At which biaxial strain in the (001) plane does the mean nearest-neighbour distance of AlInBi2 (P-4m2) reach 2.856 Å, within 0.002 Å? PBE calculations in ABINIT 10.8.3 are used to find out. Only 0, +0.8, +1.6 and +2.4 % can be used as settings for the runs.

Starting from 0 % gives 2.843 Å. The value so far is too low. Since stretching a crystal usually moves its atoms apart, the next run uses +0.8 %, which gives 2.851 Å. The last two runs, joined by a straight line, point to about +1.30 %. At +1.6 %, the nearest setting available, the result is 2.859 Å. No setting meets the target. Adjacent settings +0.8 % and +1.6 % give results on either side of 2.856 Å, neither within the tolerance. With 2.859 Å, +1.6 % is the closer of the two. A linear estimate between them places the target at about +1.30 %.